# The minimum direct gap of crystals of space group Cmc2_1 and the search for a wanted value

Which of 10 crystals of space group Cmc2_1 has a minimum direct gap of 3.3 eV, within 0.2 eV? To answer this, r2SCAN calculations are run in VASP 6.6.1 on one candidate after another.

Earlier calculations provide the volume per atom of each candidate, and the table below summarises them.

| candidate | volume per atom (Å³) |
|---|---|
| ScTaO4 | 12.7 |
| Zr3N2O3 | 14.4 |
| Zn2CdO3 | 13.2 |
| Li2GeO3 | 10.5 |
| Mg3Hf2O7 | 11.2 |
| Zn2CdS3 | 21.3 |
| Zn2CdTe3 | 30.6 |
| Si2N2O | 11.9 |
| Cd3SeS2 | 26.6 |
| Zn2CdSe3 | 24.6 |

Earlier results for crystals of space group Cmc2_1 indicate that a larger volume per atom mostly goes together with a smaller minimum direct gap. The choice of candidates was based on this.

The search begins with Zn2CdTe3, for which the calculation gives 1.6 eV. As this is below the target, the next candidate is Zn2CdSe3, whose volume per atom of 24.6 Å³ is smaller. Its calculation yields 1.6 eV. This is too low, so a crystal with a smaller volume per atom is tried next: Zn2CdS3, whose volume per atom is 21.3 Å³. It gives 2.3 eV. A linear estimate from the two most recent results places the target near a volume per atom of 16.6 Å³. Among the crystals left, Zr3N2O3, with 14.4 Å³, is closest and yields 3.3 eV. This crystal therefore meets the target of 3.3 eV, and no further candidates need to be examined.